A crystal with a chosen density from among crystals of space group P6_3/mmc that contain iron

Which of 10 crystals of space group P6_3/mmc that contain iron has a density of 12.060 g/cm³, within 0.300 g/cm³? Calculations with PBE in VASP answer this, one candidate at a time. For guidance we have the mean atomic mass of each candidate, which is known in advance and given in the following table.

```
candidate  mean atomic mass (u)
Sc2GaFe3                   54.5
YAlFe3Si                   51.9
HfFe2                      96.7
Zr2GaFe3                   70.0
FeSi                       42.0
Fe2Re                      99.3
Fe3Sn                      71.6
TaFe2                      97.5
Fe3Se2S                    59.6
FeNiGe                     62.4
```

Previous calculations on crystals of space group P6_3/mmc that contain iron indicate that the density is mostly higher where the mean atomic mass is higher. This relation, limited to crystals of space group P6_3/mmc that contain iron, is used to choose the next candidate. A first calculation, for FeSi, gives 4.488 g/cm³. Being too low, this points towards a higher mean atomic mass. The candidate HfFe2, with a mean atomic mass of 96.7 u, gives 11.374 g/cm³. To raise the result, a crystal with a higher mean atomic mass is chosen, namely Fe2Re at 99.3 u, and it yields 13.970 g/cm³. To bring the result down, a crystal with a lower mean atomic mass is chosen, namely TaFe2 at 97.5 u, and it yields 12.514 g/cm³. With the value of 12.514 g/cm³ for TaFe2 as the nearest result, the search has reached its end. What has been computed so far, read together with the rule that shaped the search, requires a mean atomic mass between 96.7 u and 97.5 u. Among the candidates still untried, none has a mean atomic mass in that range.